## Strain normal to the plane of AgSbTeSe (P3m1) as a function of biaxial strain in the (0001) plane

We want the biaxial strain in the (0001) plane that brings the strain normal to the plane of AgSbTeSe (P3m1) to 1.8 %. A deviation of up to 0.2 % is accepted. The runs use MACE-MPA-0, in MACE. Bear in mind that the runs are limited to -2, -1, +1 and +2 %.

We start at +2 %. The result is -1.9 %. So far the value is too low. Since a crystal that is stretched in a plane usually gets thinner across it, the search moves to +1 %. The result is -0.9 %.

A straight line through the last two runs reaches the target at about -1.7 %. The nearest setting available is -2 %. It gives 1.9 %. The target is met, so the search finishes.